Among 9 crystals of three elements, one with a band gap of 3.22 eV ± 0.10 eV is sought. Each candidate is calculated in turn, using PBEsol+D3 in GPAW. Before these calculations, all structures had been relaxed with PBEsol.

Candidates and their known mean atomic mass:

| candidate | mean atomic mass (u) |
|---|---|
| MgAl2O4 (spinel) | 20.32 |
| Be2TeSe (P-4m2) | 56.15 |
| MgCdSe2 (P-4m2) | 73.66 |
| Ga2SbAs (R3m) | 84.03 |
| Mg4TeO7 (F-43m) | 28.07 |
| MgZnSe2 (P-4m2) | 61.91 |
| LiInSe2 (Pna2_1) | 69.93 |
| Ba3CaSi8 (Cmmm) | 56.40 |
| MgHgSe2 (P-4m2) | 95.71 |

Earlier results for crystals of three elements show that those with a higher mean atomic mass mostly have a smaller band gap. This guides the choice of candidates. First candidate: MgAl2O4. Its band gap is 5.22 eV. Too high. Next is Be2TeSe, with the higher mean atomic mass of 56.15 u, giving 3.26 eV. This is the crystal that was sought. The search ends.